### Finding the biaxial strain in the (0001) plane that gives AlGaCu2O4 (P-3m1) a chosen density

For AlGaCu2O4 (P-3m1), the density should reach 5.65 g/cm³, give or take 0.01 g/cm³. The setting varied is the biaxial strain in the (0001) plane, and each run uses PBEsol in VASP 6.6.1. Runs are available only at the following settings: -0.8, 0, +0.8 and +1.6 %.

A first run at +1.6 % yields 5.58 g/cm³.

Going to 0 % is the natural next step, because the value is too low and stretching a crystal usually lowers its density. The run at 0 % gives 5.73 g/cm³.

The last two runs, joined by a straight line, give an estimate of about +0.85 %. The next run therefore goes to +0.8 %, the nearest available setting, giving 5.65 g/cm³.

This is close enough to 5.65 g/cm³, so no further runs are needed.